# A target effective electron mass among crystals that contain magnesium

The runs below search 11 crystals that contain magnesium for one with an effective electron mass of 0.114 mₑ, within 0.010 mₑ. Candidates are taken in turn, and each is calculated with PBE in VASP. The calculations start from crystal structures that had previously been relaxed with PBEsol. The table below shows the minimum direct gap of every candidate, as known from earlier calculations.

```
candidate   structure  minimum direct gap (eV)
MgAg6Cl8        Fm-3m                      1.2
CaMgZnO3         P3m1                      2.0
MgZnCdTe3      P6_3mc                      1.0
Sr2MgB2Se6       C2/m                      1.2
Mg5Zn2O7         C2/m                      3.4
MgZnIn4O8       F-43m                      1.7
Mg2ScNbO6        Pmm2                      2.8
Mg8SeS7          P3m1                      2.8
MgSiO3           C2/m                      4.7
MgZnCd2O4        Amm2                      0.5
MgZn2CdO4        Amm2                      0.8
```

Since earlier results for crystals that contain magnesium show that those with a larger minimum direct gap mostly also have a larger effective electron mass, the minimum direct gap served as a guide in choosing the next candidate.

The search starts with Mg5Zn2O7, whose effective electron mass comes out at 0.312 mₑ. Since the value lies above the target, the search moves to a smaller minimum direct gap and takes MgZnIn4O8 (1.7 eV), which yields 0.216 mₑ. Being above the target, this calls for a smaller minimum direct gap. The next candidate is therefore MgZn2CdO4, whose minimum direct gap of 0.8 eV leads to 0.190 mₑ. To bring the value down, the search turns to MgZnCd2O4, which has a smaller minimum direct gap of 0.5 eV. Its result is 0.119 mₑ. That result matches the target of 0.114 mₑ, so this crystal is the one that was sought.